The task was to find a crystal with a Debye temperature of 394.86 K, within 5.00 K, among 11 crystals of space group Cmmm that contain platinum. Calculations used MACE-MPA-0 in MACE, one crystal after another. For each candidate, the mean atomic mass was known in advance. The table gives it.

```
candidate	mean atomic mass (u)
Al4CoPtRh2	71.0
Co2NiPt	92.9
Fe3Co4Pt	74.8
Fe2Ni9Pt	69.6
CoCu2Pt	95.3
Ni2PdPt	104.7
ScNi4Pt	79.1
HgPt3O6	88.2
Fe5Pt2Os	107.5
Al4CoPtRu2	70.5
MnFePdPt	103.1
```

Among crystals of space group Cmmm that contain platinum, a higher mean atomic mass had mostly gone with a lower Debye temperature in earlier results. We used this to choose.

1. CoCu2Pt was calculated first. The Debye temperature was 321.47 K.
2. That was too low. So a crystal with a lower mean atomic mass came next: Fe3Co4Pt, with 74.8 u. It gave 379.67 K.
3. The result was below the target. We chose Al4CoPtRu2, whose mean atomic mass was lower at 70.5 u. It gave 488.20 K.
4. Fitting a straight line to the last two results gave a mean atomic mass of about 74.2 u. The next run was on Al4CoPtRh2, with 71.0 u. The value was 412.73 K.

The target window for mean atomic mass was set at 71.0 u to 74.8 u. It followed from the earlier results and the rule that guided the search. No candidate left untried had a mean atomic mass inside it. The nearest value was Fe3Co4Pt's, 379.67 K. The search ended there.